This section searches 11 crystals of 5 elements for a band gap of 3.0 eV, with a tolerance of 0.1 eV. The calculations use LDA in CP2K and proceed candidate by candidate. The following table gives the mean nearest-neighbour distance of the candidates. The values come from earlier calculations.

| candidate | structure | mean nearest-neighbour distance (Å) |
|---|---|---|
| ZrSi2GeSn2N8 | Pm | 1.821 |
| AlGaIn4As2P4 | C222 | 2.467 |
| MgZnHg6Se2S6 | Cm | 2.451 |
| ScInSiSnO7 | P1 | 1.806 |
| Zn2AlAgSO3 | Cm | 1.934 |
| Ga2In4Sb3AsP2 | P1 | 2.502 |
| MgZnCdHg3Te6 | P1 | 2.713 |
| Al2GaInSbAs3 | Pm | 2.503 |
| ScTiInSiO7 | P1 | 1.768 |
| AlGa2InSb2As2 | Pm | 2.511 |
| AlGa2In3Se3S3 | Cm | 2.465 |

Among crystals of 5 elements, a larger mean nearest-neighbour distance has in earlier results mostly gone together with a smaller band gap. The search draws on this tendency.

A first calculation for AlGa2InSb2As2 gives a band gap of 0.0 eV.

The result falls short of the target. We therefore turn to ScTiInSiO7, whose mean nearest-neighbour distance of 1.768 Å is smaller. Its value is 3.4 eV.

By a linear estimate from the last two results, the target corresponds to a mean nearest-neighbour distance near 1.855 Å. The closest remaining candidate is ZrSi2GeSn2N8 (1.821 Å), which yields 1.8 eV.

The next candidate, ScInSiSnO7, has a smaller mean nearest-neighbour distance of 1.806 Å, since the last result was too low. It gives 3.0 eV.

The result falls within the tolerance around the target. This crystal is therefore the one looked for, found after four runs.